In this example, the question is at which biaxial strain in the (010) plane the density of SnS (Pnma) reaches 5.043 g/cm³, within 0.020 g/cm³. To answer it, we run calculations with PET-OMat-S in UPET. Keep in mind that runs can only be done at the following settings: -2.4, -1.2, 0, +1.2 and +2.4 %.

The first calculation, at 0 %, gives 4.875 g/cm³. So far the value is too low. Since stretching a crystal usually lowers its density, the next setting should lie on the side this points to, so we try −2.4 %. It gives 5.051 g/cm³. We are now within the tolerance, which ends the search after two runs. By interpolating between the runs, we estimate that exactly 5.043 g/cm³ is reached at about −2.29 %.